Search for a target mean nearest-neighbour distance among crystals of space group Pmm2

The search seeks, among 13 crystals of space group Pmm2, one with a mean nearest-neighbour distance of 2.502 Å to within 0.020 Å, calculating each candidate in turn with PET-OMat-S in UPET.

The candidates, with their known mean atomic mass:

```
candidate      mean atomic mass (u)
TaNbC2                           74
HfTi3C2N2                        47
TiTaCN                           64
CoCu3                            62
Pt2Ir2WMo3                      156
Nb3AlPtMo3                       99
ZrHfMo2N4                        65
MnFeCoNi5                        58
Al6Co2NiCuPt2                    66
AlGa3Sb2As2                      79
Cu2AgPt                         108
MnZn2NiTe4                       94
FeCoNiCu                         59
```

Candidates are selected according to a trend among crystals of space group Pmm2: earlier results show that a higher mean atomic mass mostly goes with a larger mean nearest-neighbour distance.

The first calculation, of Cu2AgPt, yields 2.665 Å.

The value is too high. AlGa3Sb2As2 is calculated next, because its mean atomic mass of 79 u is lower. The result is 2.576 Å.

The last two results, joined by a straight line, point to a mean atomic mass near 55 u. Among those left, MnFeCoNi5 at 58 u is closest, and it gives 2.478 Å.

Too low, so the search turns to a higher mean atomic mass, choosing CoCu3 (62 u), which gives 2.493 Å.

This crystal is therefore the one sought, and the search ends.